This section looks for a density of 13.306 g/cm³, within 0.200 g/cm³, among 11 crystals that contain palladium. We compute the density of each candidate separately, with r2SCAN in the unnamed code. We already know the mean atomic mass of every candidate. The values are listed here.

```
candidate           mean atomic mass (u)
PdSi2 (Pnnm)                          54
InPd2Sn (P4/mmm)                     112
Pd2Si3Ge (F222)                       62
PdRu3 (Cu3Au type)                   102
Fe4NiPd3B8 (Cm)                       43
In2Au2Pd (P-3m1)                     146
TiPdSi (P-62m)                        61
AuPdSiSb (P3m1)                      113
MnCo5Pd2 (I4/mmm)                     70
Cu7Pd (Fm-3m)                         69
AgAuPdBi (R-3m)                      155
```

Among crystals that contain palladium, earlier results link a higher mean atomic mass to a higher density in most cases. This guides the search.

First comes InPd2Sn. Its result is 9.952 g/cm³. Since the result is too low, AgAuPdBi comes next. Its mean atomic mass of 155 u is higher. The calculation gives 13.344 g/cm³. With 13.344 g/cm³, AgAuPdBi meets the target. The search ends after two runs.